Which of the crystals of space group P4/mmm has the effective hole mass we want?

Among 8 crystals of space group P4/mmm, we want one whose effective hole mass comes to 1.326 mₑ, within 0.030 mₑ. The calculations use LAK in VASP 6.6.1, one candidate at a time. Before these calculations, the crystal structures had been relaxed with a different method, r2SCAN. Earlier calculations give us the band gap of every candidate, listed here:

| candidate | band gap (eV) |
|---|---|
| Sr3Hf2SnO9 | 4.1 |
| SrZrAl2O6 | 2.2 |
| Ba3HfSn2O9 | 2.6 |
| La2MgSiO6 | 3.8 |
| Sr3HfTi2O9 | 2.4 |
| KHf2BiS6 | 0.7 |
| Cd2AgCCl | 1.2 |
| Cs2GeSnBr6 | 0.3 |

To choose well, we use what earlier results show for crystals of space group P4/mmm, namely that a larger band gap mostly comes with a larger effective hole mass.

For Cs2GeSnBr6, the first one we try, the effective hole mass is 0.058 mₑ. Too low. So we look for a larger band gap and choose Sr3Hf2SnO9, at 4.1 eV. Its result is 1.357 mₑ. If we draw a straight line through the last two results, the target falls at a band gap of about 4.0 eV. The closest remaining candidate is La2MgSiO6 (3.8 eV), which gives 1.314 mₑ. This crystal matches the target of 1.326 mₑ, so we are done after three runs.